The thickness of a film with (100) faces is adjusted until the mean nearest-neighbour distance of CsAuBr3 (I4/mmm) lies within 0.0030 Å of 2.7247 Å. Each run uses PBEsol as implemented in GPAW. Runs could be carried out at 3.8, 7.6, 11.5 and 15.3 Å and at no other setting.

The first run, at 7.6 Å, gives 2.7113 Å. The first value falls below the target. A second run at 15.3 Å is needed to find the direction, and it gives 2.7354 Å. Since the results at 7.6 Å and 15.3 Å bracket the target, 11.5 Å is chosen next. It yields 2.7265 Å. With this result, the target of 2.7247 Å is met within the tolerance. The search is complete.